Among 12 crystals that contain aluminium, the one with a formation energy of -0.42 eV/atom, within 0.03 eV/atom, was sought by calculating one candidate after another with PET-OMAD-S in UPET.

Previous calculations supply the volume per atom for all candidates, listed in the table that follows.

\begin{tabular}{lr}
\hline
candidate & volume per atom (Å³) \\
\hline
TaNbAl6 (Amm2) & 15.6 \\
TiAlMo2 (P4/mmm) & 15.3 \\
V2AlC (P6\_3/mmc) & 11.7 \\
Al2Ru3Si (P-3m1) & 12.8 \\
Al2CdTe2Se2 (Ama2) & 28.6 \\
ScAlN2 (R-3m) & 9.7 \\
AlIn3Sb4 (P-43m) & 33.1 \\
Al2GaSb2As (P3m1) & 26.8 \\
Al4GaInP6 (C222) & 21.1 \\
Al3GaAs3P (Pm) & 22.2 \\
Al4P2S3 (P-6m2) & 18.6 \\
AlGa2Sb3 (Imm2) & 28.7 \\
\hline
\end{tabular}

For crystals that contain aluminium, previous results indicate that the formation energy is mostly higher when the volume per atom is larger, and the search made use of this.

The search begins with AlIn3Sb4, which gives a formation energy of -0.08 eV/atom.

The value is too high, which points to a crystal with a smaller volume per atom, and Al2GaSb2As, whose volume per atom is 26.8 Å³, yields -0.19 eV/atom.

The two most recent results, joined by a straight line, point to a volume per atom near 13.6 Å³, and Al2Ru3Si, with 12.8 Å³ the closest of those left, gives -0.72 eV/atom.

A straight line through the last two results puts the target at a volume per atom of about 20.7 Å³. Of the candidates left, Al4GaInP6 comes nearest, at 21.1 Å³, and it gives -0.47 eV/atom.

From a straight line through the last two results, the target should lie at a volume per atom of about 22.8 Å³. Among the remaining crystals, Al3GaAs3P, at 22.2 Å³, is closest and gives -0.43 eV/atom.

This crystal meets the target within the tolerance and ends the search.